# Finding the strain along [001] under uniaxial stress that gives RbGeI2Br (Cm) a chosen volume per atom

The task is to find the strain along [001] under uniaxial stress at which RbGeI2Br (Cm) has a volume per atom of 40.0 Å³, give or take 0.1 Å³. We use PBEsol in GPAW and try one setting after another. Only 0, +1.2, +2.4 and +3.6 % are available as settings for the runs, and any answer must be chosen from among them.

To get started, we calculate at 0 % and obtain 38.8 Å³. Because the current value is too low, we need to push it the other way. Here a basic physical fact helps: stretching a crystal usually gives it more volume. Following it, we choose +2.4 % and obtain 39.5 Å³. From a linear estimate based on the latest two runs, the target should be reached at about +4.1 %. We choose +3.6 % as the nearest setting and obtain 40.0 Å³. This is close enough to 40.0 Å³ to count as a match, so no further runs are needed. In total we made three runs.